## Finding the pressure that gives Ga3InO6 (Cm) a target lattice parameter a

For Ga3InO6 (Cm), the pressure is varied until the lattice parameter a reaches 11.36 Å within 0.02 Å. All runs use MACE-MPA-0 in MACE 0.3.16. Only the settings 0, 3, 4.5 and 6 GPa are supported for runs.

The search starts at 4.5 GPa, where the result is 11.27 Å.

3 GPa is chosen next because the value is too low and pressure usually shortens the lattice parameters. The calculation returns 11.35 Å. With this result inside the tolerance, the workflow finishes after two runs.